# Biaxial strain in the (0001) plane as a handle on the volume per atom of LaLuAl2O6 (R3)

At which biaxial strain in the (0001) plane does the volume per atom of LaLuAl2O6 (R3) come to 10.70 Å³, within 0.01 Å³? Calculations with PBE in VASP answer this. You may choose from -0.5, 0, +0.5 and +1 %, and no other settings are possible.

The search begins at +0.5 %, which gives 10.86 Å³. So far the result is too high, and it is known that stretching a crystal usually gives it more volume. The search therefore continues with 0 % and obtains 10.78 Å³.

Taking a straight line through the last two points, the target falls at about -0.50 %. Running at the nearest setting, -0.5 %, gives 10.70 Å³. Since this is within the tolerance, no further runs are needed. In total the search took three runs.